At which biaxial strain in the (001) plane does the density of Ba2CuHgO4 (P4/mmm) reach 7.02 g/cm³, within 0.03 g/cm³? PBEsol calculations in VASP answer this. Only the settings -3, -1.5, 0, +1.5 and +3 % can be computed.

At +3 %, the first run yields 6.78 g/cm³.

So far the result is too low. Because stretching a crystal usually lowers its density, the search moves to 0 %. The result there is 7.04 g/cm³. This is within the tolerance, so the search ends.